Value of biaxial strain in the (001) plane giving a required volume per atom for ZnCu2GeSe4 (I-42m)

Which biaxial strain in the (001) plane gives ZnCu2GeSe4 (I-42m) a volume per atom of 21.59 Å³, within 0.04 Å³? This is determined with r2SCAN in the unnamed plane-wave code. Runs are possible only at the following settings: -2, -1, 0, +1 and +2 %.

At 0 % the result is 21.77 Å³.

The current value is too high. It is known that stretching a crystal usually gives it more volume. The next setting is therefore -2 %, giving 21.40 Å³.

The last two runs, joined by a straight line, put the target at about -1.0 %. The run at -1 %, nearest available, gives 21.59 Å³.

That is close enough to the target, so the search stops here.